Using VASP 6.6.1 with PBE, runs for Na2Li2TeSe3 (P3m1) at different values of pressure are made until the volume per atom comes within 0.07 Å³ of 23.54 Å³. Only 0, 0.5, 1 and 1.5 GPa are available as settings for the runs.

At 0 GPa, the first calculation returns 24.45 Å³. Result too high at this point. It is known that pressure lowers the volume per atom. Following that, 1 GPa was tried and gave 23.54 Å³. Close enough to 23.54 Å³. Done after two runs.